Search among films with (010) faces that contain sulfur for a target electron affinity

An electron affinity of 3.973 eV, within 0.050 eV, is looked for among 12 films with (010) faces that contain sulfur. Candidates are calculated singly with LDA in GPAW 26.7.0.

For reference, mean nearest-neighbour distance is listed below for all candidates, taken from calculations made earlier.

```
candidate        crystal structure    film  mean nearest-neighbour distance (Å)
ZnCd2SeS2(010)                  Cm   8.0 Å                                 2.34
La2S3(010)                    Pnma   8.2 Å                                 2.72
Ga2S3(010)                      Cc   9.5 Å                                 2.23
PdPtSe2S2(010)              P2_1/c   5.6 Å                                 2.26
BaSnS2(010)                 P2_1/c  11.9 Å                                 2.66
GeSnS2(010)                     Cm   3.9 Å                                 2.47
MgZn2S3(010)                    Cm  17.2 Å                                 2.29
Zn3SeS2(010)                    Cc   5.7 Å                                 2.26
Pt2TeSeS2(010)                  Cm   3.8 Å                                 2.26
Ge5Te4S(010)                    Cm   4.1 Å                                 2.63
Pt3Se4S2(010)                   Cm   3.7 Å                                 2.28
Bi3SbTe4S2(010)                 Cm   4.2 Å                                 2.65
```

For films with (010) faces that contain sulfur, earlier results indicate that the electron affinity is mostly smaller when the mean nearest-neighbour distance is larger. This trend was applied when selecting candidates.

The search is started with BaSnS2(010). Its electron affinity is found to be 2.230 eV. Since the value is too low, a smaller mean nearest-neighbour distance is looked for. Ga2S3(010) (2.23 Å) is chosen and gives 4.446 eV. Following a straight line through the last two results, a mean nearest-neighbour distance of about 2.32 Å should fit. ZnCd2SeS2(010), with 2.34 Å, is the nearest remaining and gives 4.356 eV. Since the value is too high, a larger mean nearest-neighbour distance is looked for. GeSnS2(010) (2.47 Å) is chosen and gives 3.995 eV. The search is complete at this point. The crystal sought is this one, found after four runs.